Finding the pressure that gives Li (bcc) a chosen mean nearest-neighbour distance

At which pressure does the mean nearest-neighbour distance of Li (bcc) reach 2.81 Å, within 0.01 Å? Calculations with r2SCAN+D4 in VASP 6.6.1 answer this. Calculations are available only at 0, 1, 2 and 4 GPa.

Starting at 0 GPa, the value is 3.01 Å.

So far the result is too high, and pressure usually brings the atoms closer together. The search therefore continues with 2 GPa, giving 2.85 Å.

The step was in the right direction but too short. Going on to 4 GPa gives 2.80 Å.

The result is within the tolerance, and no further run is needed.

Between the runs, exactly 2.81 Å corresponds to about 3.60 GPa.